The task: find the biaxial strain in the (100) plane at which Ga3InN4 (Cm) has a volume per atom of 12.601 Å³, give or take 0.020 Å³. Each trial is a PBE calculation run in VASP. Keep in mind that results can be obtained for -1, -0.5, 0, +0.5 and +1 % only, so those are the settings we can check.

At 0 %, the first calculation gives 12.800 Å³. So far the result is too high. Here it helps that stretching a crystal usually gives it more volume. Following that, we move to -0.5 %, which gives 12.705 Å³. A linear estimate from the last two runs puts the target at roughly -1.05 %. The nearest setting we can use is -1 %, which gives 12.610 Å³. This is within the tolerance, so the search ends here.